The question is at which biaxial strain in the (010) plane the band gap of MgTa2SnO8 (Amm2) comes to 2.288 eV, within 0.008 eV. It was answered by calculations with PBE using Quantum ESPRESSO. Runs are restricted to the settings -1, -0.5, 0, +0.5 and +1 %.

The first run, at 0 %, gave 2.248 eV.

As the value was too low and the direction of change was not yet known, a second run was made at -0.5 %. It gave 2.205 eV.

According to a straight line through the two latest results, the target lies at about +0.47 %. At +0.5 %, the nearest possible setting, 2.289 eV was obtained.

The target of 2.288 eV was thus met within the tolerance, and no further runs were made.